# Biaxial strain in the (001) plane as a handle on the density of NbMo5 (Cmmm)

For NbMo5 (Cmmm), we want the biaxial strain in the (001) plane that gives a density of 9.97 g/cm³ within 0.02 g/cm³. Calculations with PET-MAD-S 1.6 in UPET settle this. Runs are possible only at the following settings: -1, 0, +1 and +2 %.

The search begins with a run at +1 %, which gives 9.71 g/cm³. The value so far is too low. Since stretching a crystal usually lowers its density, the next run uses 0 %, which gives 9.83 g/cm³.

A linear estimate from the last two runs puts the target near -1.2 %. We run at -1 %, the closest setting available, and get 9.96 g/cm³. That is within the tolerance, which ends the search after three runs.

For reference, here are all the runs in the order they were carried out.

| strain (%) | density (g/cm³) |
|---|---|
| 1 | 9.71 |
| 0 | 9.83 |
| -1 | 9.96 |